Finding the biaxial strain in the (0001) plane that gives InS (P-6m2) the wanted minimum direct gap

The aim is to find the biaxial strain in the (0001) plane at which InS (P-6m2) has a minimum direct gap of 1.01 eV, to within 0.04 eV. Each run uses PBE+D3(BJ) in GPAW. The accessible settings are limited to -1.5, 0, +1.5 and +3 %.

Starting at 0 %, the calculation returns 0.75 eV. The value is below the target, but the direction of change is not yet known. At -1.5 %, a second run gives 1.02 eV. With the target at 1.01 eV, the result falls within the tolerance. The search therefore stops. For exactly 1.01 eV, interpolation between the runs suggests a setting of about -1.44 %.